Control of the minimum direct gap of ZnSe (zinc blende) by the biaxial strain in the (111) plane

Using PBE in VASP, we determine the biaxial strain in the (111) plane at which ZnSe (zinc blende) attains a minimum direct gap of 0.989 eV, to within 0.020 eV. We compute this quantity only at -1, 0, +1 and +2 %.

We start at +1 % and obtain 1.036 eV.
The value exceeds the target. Since one run does not reveal the direction, we calculate a second point at 0 % and obtain 1.145 eV.
The last step goes the wrong way, so we move to +2 %, on the other side, which gives 0.937 eV.
The neighbouring settings +1 % and +2 % bracket the target of 0.989 eV, yet both results lie outside the tolerance. Setting +1 % comes closest at 1.036 eV. Linear interpolation between the two places the target near +1.5 %.